# Finding the share of K replaced by Li at which K (bcc) reaches a target bulk modulus

For K (bcc), the share of K replaced by Li is varied until the bulk modulus comes to 13 GPa, within 1 GPa. The calculations use PBEsol in VASP. No settings other than 0, 25, 50, 75 and 100 % can be run.

At 25 %, the result is 5 GPa. Since one run cannot show the direction, and the value is below the target, the next run is at 0 %. It yields 4 GPa. Wrong direction. The next run, at 50 %, lies on the opposite side and yields 6 GPa.

The change was in the right direction but too small. A run further on, at 75 %, yields 9 GPa. Not yet far enough. The search continues to 100 %, where the result is 14 GPa. This is within the tolerance, and the search ends after five runs. An interpolation between the runs gives about 95.0 % for exactly 13 GPa.